Here it is shown how one of 12 crystals of space group Pmm2 that contain oxygen can be found with a minimum direct gap within 0.05 eV of 2.98 eV. Each calculation is made with revTPSS in VASP and covers a single candidate. The crystal structures used here had been relaxed beforehand with a different method, PBE. Before the search is started, the mean atomic mass is known for every candidate, as shown below.

| candidate | mean atomic mass (u) |
|---|---|
| ZrTi2Pb3O9 | 63.50 |
| Ti2SnPb3O9 | 65.34 |
| Ca2TiSnO6 | 34.27 |
| Sr2TiSnO6 | 43.78 |
| Sr2ZrTiO6 | 41.03 |
| ZrHf2GeO8 | 54.07 |
| HfTi2Pb3O9 | 69.32 |
| BaCaTi2O6 | 36.91 |
| TiSnPb2O6 | 67.70 |
| HfTiPb2O6 | 73.68 |
| Ba2TiSnO6 | 53.72 |
| ZrHf2TiO8 | 52.01 |

In earlier results for crystals of space group Pmm2 that contain oxygen, crystals with a higher mean atomic mass mostly showed a smaller minimum direct gap. Candidates are therefore picked with this trend in mind.

The first candidate is HfTiPb2O6, for which a minimum direct gap of 2.44 eV is obtained. A lower mean atomic mass should bring the value up, so ZrTi2Pb3O9 is chosen, with 63.50 u. Its result is 2.44 eV. The value is too low. The next candidate is therefore Ba2TiSnO6, whose mean atomic mass of 53.72 u is lower, and 2.35 eV is found for it. The result for Ba2TiSnO6 has moved away from the target, against the rule of thumb. So mean atomic mass is not all that counts, and the search is continued. A lower mean atomic mass should bring the value up, so Sr2ZrTiO6 is chosen, with 41.03 u. Its result is 2.96 eV. With this crystal the target is reached, so no further candidates need to be calculated.